# Tuning the lattice parameter c of TiAl (P4/mmm) by adjusting the pressure

At what pressure does the lattice parameter c of TiAl (P4/mmm) reach 3.96 Å, to within 0.01 Å? Calculations with PBEsol in GPAW 26.7.0 answer the question. The calculations can only be run at a fixed set of settings, however: 0, 1.5, 3 and 6 GPa.

The first run, at 0 GPa, gives 4.03 Å. At this point the value is too high. It is well established that pressure usually shortens the lattice parameters, so 1.5 GPa is the sensible next step. It gives 4.01 Å. The linear estimate from the two latest runs is about 5.2 GPa. Running at 6 GPa, the nearest possible setting, gives 3.97 Å. That is within the tolerance, so the search stops here.